Screening crystals of space group Cm for a target effective hole mass

The aim was to identify, among 9 crystals of space group Cm, a crystal whose effective hole mass is 0.871 mₑ to within 0.030 mₑ, with each candidate calculated in turn by LDA in VASP. Prior to these calculations, all structures were relaxed with r2SCAN+D3(BJ).

For each candidate, the table below gives the minimum direct gap obtained in earlier calculations.

```
candidate	minimum direct gap (eV)
Sn2SeS3	0.757
Al8Se5S3	1.340
In3TeSeS	0.364
Mo2TeS3	1.230
Ga4TeSe3	0.529
In8Se5S3	0.394
BiSbTe2Se	0.396
NbReMoS6	1.020
WMoSeS3	1.568
```

In earlier results for crystals of space group Cm, crystals with a larger minimum direct gap mostly had a larger effective hole mass as well, which guides the selection here.

1. Calculated first, Sn2SeS3 has an effective hole mass of 0.776 mₑ.
2. Being too low, this led us to a candidate with a larger minimum direct gap, namely Mo2TeS3 (1.230 eV), for which the calculation gives 0.999 mₑ.
3. On a linear estimate from the two most recent results, the target corresponds to a minimum direct gap near 0.959 eV. The closest remaining candidate is NbReMoS6, at 1.020 eV. Its result is 0.863 mₑ.

This crystal is therefore the one that was looked for, and the search ends after three runs.